We now ask which of 10 crystals that contain titanium has a density of 4.089 g/cm³, within 0.200 g/cm³, calculating the density for one candidate at a time with PBE in GPAW.

To steer the search we use the mean atomic mass, which is already known for every candidate, as shown in the table below.

| candidate | structure | mean atomic mass (u) |
|---|---|---|
| TiNbRu2 | Heusler | 85.73 |
| Ti2PI | P-6m2 | 63.40 |
| BaCaTi2O6 | P4/mmm | 36.91 |
| BaTiS3 | P6_3/mmc | 56.28 |
| TiSi4SnC4 | P3m1 | 32.70 |
| ZrTiGe2 | Pmmn | 71.09 |
| Ti4HCl | P2/m | 37.99 |
| ZrTiGe2O6 | Fm-3m | 38.03 |
| ZrTi3O8 | P3m1 | 30.23 |
| TiTaSi | P3_212 | 85.63 |

Since earlier results for crystals that contain titanium mostly pair a higher mean atomic mass with a higher density, we can use the mean atomic mass to steer the search among these candidates.

Our first choice is BaCaTi2O6, for which we obtain 4.935 g/cm³.

Since the result is too high, ZrTi3O8 comes next. Its mean atomic mass of 30.23 u is lower. The calculation gives 1.918 g/cm³.

The straight line through the two most recent results reaches the target at a mean atomic mass of about 35.04 u. Choosing the nearest remaining crystal, TiSi4SnC4 with 32.70 u, we find 4.061 g/cm³.

With this result inside the tolerance, we have found the crystal we were looking for.